A crystal is sought among 11 crystals that contain aluminium whose longitudinal speed of sound lies within 0.100 km/s of 7.933 km/s. The candidates are calculated in turn with revPBE, run in SIESTA 5.4.2. Values of mean nearest-neighbour distance, known from earlier calculations, are as follows for each candidate.

```
candidate  structure  mean nearest-neighbour distance (Å)
Al2NiCu       P4/mmm                                2.533
InAlN2         P-4m2                                2.003
AlNi       CsCl type                                2.520
YAlN2           P3m1                                2.003
Al3As2P         P3m1                                2.447
AlRu       CsCl type                                2.610
Al3P2N          P3m1                                2.158
AlMoN2         P-3m1                                2.078
Al3SbAs2        Imm2                                2.540
Al3Sb2As        Imm2                                2.581
LaMgAlAu       F-43m                                3.134
```

For crystals that contain aluminium, earlier results suggest that a larger mean nearest-neighbour distance usually comes with a lower longitudinal speed of sound, so the choice follows that trend.

We start with Al3As2P, which gives 6.362 km/s. The result is below the target. The next candidate should have a smaller mean nearest-neighbour distance, and AlMoN2 (mean nearest-neighbour distance 2.078 Å) gives 9.024 km/s. Joining the last two results by a straight line gives a mean nearest-neighbour distance of about 2.229 Å for the target. Among those left, Al3P2N is closest, at 2.158 Å, and it gives 7.972 km/s. The search ends here after three runs: this crystal meets the target.